Worked example: the pressure at which Fe2Ni5Ir (I4/mmm) reaches a given maximum atomic spin moment

We wish to know the pressure at which the maximum atomic spin moment of Fe2Ni5Ir (I4/mmm) comes to 2.78 μB, give or take 0.01 μB. Calculations with optB88-vdW, carried out in SIESTA, will settle the question. All geometries were taken from earlier relaxations with PBE. The calculations can be carried out only at the following settings: 0, 4, 8 and 16 GPa.

The first run, at 0 GPa, gives 2.91 μB.
The opening run, at an extreme setting, gave too high a value. That leaves settings on a single side. Next is 4 GPa, with a result of 2.88 μB.
From a linear estimate, about 17.3 GPa should hit the target. The closest available setting is 16 GPa, and its result is 2.78 μB.
We are within the tolerance, so the search is complete.

The table that follows lists each run in turn, in the order in which it was made.

```
pressure (GPa)  max. spin moment of an atom (μB)
0                                           2.91
4                                           2.88
16                                          2.78
```